Finding the biaxial strain in the (001) plane that gives PdPtSi2 (Pmc2_1) a chosen density

We want to find the biaxial strain in the (001) plane at which PdPtSi2 (Pmc2_1) has a density of 9.719 g/cm³, with a tolerance of 0.010 g/cm³. To do this, we run PBE calculations in GPAW at several settings. Runs were not possible at arbitrary settings. We could use -3, -2, -1 and 0 % and no others.

We begin at -2 % and obtain 9.906 g/cm³. The result so far is too high. Since stretching a crystal usually lowers its density, the next setting should lie on the side that corrects this, so we ran 0 %, which gave 9.725 g/cm³. This result meets the target within the tolerance, so we stopped the search at this point.